# Finding the biaxial strain in the (100) plane that gives LiMgN (Pnma) the wanted minimum direct gap

For LiMgN (Pnma), we search for the biaxial strain in the (100) plane that gives a minimum direct gap of 2.32 eV within 0.01 eV, calculating each setting with PBE in FLEUR MaX-R8.1. Keep in mind that the geometries come from a PBEsol relaxation carried out beforehand. Keep in mind that calculations are available only at -4.5, -3, -1.5 and 0 %, so the answer has to be one of these settings.

We start at -4.5 % and obtain 2.15 eV. A value that is too low at an extreme setting leaves only one direction open. Accordingly, -3 % was examined next, and it gave 2.25 eV. A linear estimate from the last two points puts the target near -2.0 %. We take the closest setting, -1.5 %, and obtain 2.32 eV. This meets the target of 2.32 eV within the tolerance, so no further runs are needed.